Matching a desired band gap within crystals that contain hafnium

From a pool of 10 crystals that contain hafnium, one candidate at a time is calculated with r2SCAN+D3(BJ) in the unnamed plane-wave code, with the goal of finding a band gap of 1.1 eV to within 0.2 eV. For each candidate, the mean atomic mass is available in advance and is shown below.

| candidate | mean atomic mass (u) |
|---|---|
| Hf2TiTaN2 (Amm2) | 102 |
| Hf3CN2 (P-3m1) | 96 |
| HfGeO4 (P6_3mc) | 53 |
| HfS2 (Pa-3) | 81 |
| ZrHfS4 (P2/m) | 66 |
| HfSn3Se2S6 (C2/m) | 74 |
| HfCdO3 (R-3) | 68 |
| HfPtSe4 (P2/m) | 115 |
| La2Hf2O7 (Fd-3m) | 68 |
| HfTiGe (R3m) | 100 |

Earlier results for crystals that contain hafnium indicate that those with a higher mean atomic mass mostly have a smaller band gap, and this trend guides the choice of candidates.

The initial calculation, for HfPtSe4, returns a band gap of 0.4 eV. The result is below the target, so HfTiGe, with a lower mean atomic mass of 100 u, is calculated next and gives 0.0 eV. The result for HfTiGe moved away from the target, contrary to the rule of thumb, indicating that the mean atomic mass alone does not determine the outcome. The search therefore continues. With the value too low, a lower mean atomic mass is sought, and Hf3CN2 (96 u) is selected. It returns 0.0 eV. Since the result lies below the target, the next candidate should have a lower mean atomic mass. The choice is HfSn3Se2S6 (74 u), giving 0.8 eV. Joining the two most recent results with a straight line indicates a mean atomic mass of roughly 66 u. ZrHfS4, at 66 u, is the closest remaining choice and returns 1.2 eV. The target is reproduced within the tolerance, and this crystal is accordingly selected.